Picking a crystal with a given elastic constant C11 from crystals that contain cobalt

This search goes through 13 crystals that contain cobalt to find one with an elastic constant C11 of 293.8 GPa, within 9.0 GPa. The elastic constant C11 is calculated for one candidate at a time, using LDA in GPAW.

Here is the formation energy of each candidate, taken from earlier calculations.

| candidate | structure | formation energy (eV/atom) |
|---|---|---|
| Fe2CoGe | F-43m | -0.20 |
| Co2P | antifluorite | -0.71 |
| AlCo | CsCl type | -0.68 |
| Al2CoCu | P4/mmm | -0.46 |
| TiCoBi | half-Heusler | -0.44 |
| CoBi | NiAs type | 0.10 |
| Al2Co | antifluorite | -0.34 |
| CoRuSi2 | P4/mmm | -0.58 |
| Al2CoRu | P4/mmm | -0.63 |
| CoSi2 | fluorite | -0.61 |
| NbCo2Rh | P4/mmm | -0.35 |
| TiCoAs | half-Heusler | -0.97 |
| TiCoP | half-Heusler | -1.17 |

To choose among the candidates, we lean on earlier results for crystals that contain cobalt. In those, a higher formation energy mostly came with a lower elastic constant C11. The first candidate is AlCo, and its elastic constant C11 comes out as 321.7 GPa. The result is above the target, so we move to a higher formation energy and try CoRuSi2, at -0.58 eV/atom. It gives 404.6 GPa. The result for CoRuSi2 went the wrong way, so the formation energy alone does not decide it. We continue with the search. To bring the value down, we choose a crystal with a higher formation energy, namely Fe2CoGe (-0.20 eV/atom). The result is 299.4 GPa. This crystal meets the target of 293.8 GPa within the tolerance, and the search ends.